# TaC (rock salt): setting the product of resistivity and mean free path by means of the share of Ta replaced by Zr

To determine the share of Ta replaced by Zr at which TaC (rock salt) attains a product of resistivity and mean free path of 31.1 ×10⁻¹⁶ Ω m², within 1.0 ×10⁻¹⁶ Ω m², a series of PBEsol calculations was carried out in VASP. Only the settings 0, 33.3, 66.7 and 100 % can be examined, as the runs are restricted to these values.

The search begins at 66.7 %, where the value is 12.3 ×10⁻¹⁶ Ω m². This is too low, and a single run does not show in which direction to move, so a second calculation is made at 33.3 %. It gives 9.1 ×10⁻¹⁶ Ω m². The previous step went the wrong way, so the setting was moved in the opposite direction, to 100 %, where the value is 30.6 ×10⁻¹⁶ Ω m². This lies within the tolerance, and the search ended there.